Tuning Ba2CaTeO6 (Fm-3m) to a wanted minimum direct gap by varying the pressure

We want the pressure at which Ba2CaTeO6 (Fm-3m) has a minimum direct gap of 4.161 eV, give or take 0.040 eV. The runs below use PBEsol in the unnamed plane-wave code. For this one, runs can be done at 0, 3, 6 and 12 GPa and nowhere in between.

At 0 GPa the result is 3.389 eV. Since the opening run sat at an extreme of the available settings and fell short, there is only one direction left to go. The next choice is therefore 6 GPa, which gives 3.794 eV. A linear estimate from the last two runs says about 11.4 GPa. So the next run is at 12 GPa, the nearest available, giving 4.156 eV. That is within the tolerance, so the search stops here.